Searching crystals that contain magnesium for the desired band gap

Among 12 crystals that contain magnesium, the one with a band gap of 6.70 eV, within 0.20 eV, was sought by calculating one candidate after another with DD-r2SCANH in VASP. The calculations start from structures that had already been relaxed with PBEsol. The following table gives the known mean atomic mass of each candidate.

```
candidate              mean atomic mass (u)
CsMg4As2P (P4/mmm)                    51.37
Li2Mg2BiAs (P-4m2)                    57.73
RbMg4As2P (P4/mmm)                    45.44
Li4Mg4Bi3As (P-43m)                   68.90
MgZnGeO4 (Imma)                       32.33
Li4Mg4BiAs3 (P-43m)                   46.56
BaMg2O3 (Immm)                        38.99
Mg2GeO4 (spinel)                      26.46
MgZnS2 (P-4m2)                        38.45
LiMgBi (half-Heusler)                 80.08
LiMgAs (half-Heusler)                 35.39
SrMg2O3 (Immm)                        30.70
```

Earlier results for crystals that contain magnesium show that those with a higher mean atomic mass mostly have a smaller band gap, and this guided the choice of candidates.

1. The first calculation, for LiMgBi, gives a band gap of 1.39 eV.
2. To raise the value, the search moves to a lower mean atomic mass and takes BaMg2O3 (38.99 u), which gives 5.87 eV.
3. Drawing a straight line through the last two points gives a mean atomic mass of roughly 31.38 u for the target, and the nearest remaining candidate, SrMg2O3 (30.70 u), yields 6.40 eV.
4. Since the result lies below the target, the next candidate has a lower mean atomic mass. It is Mg2GeO4, at 26.46 u, and it gives 6.76 eV.

This crystal meets the target within the tolerance and ends the search.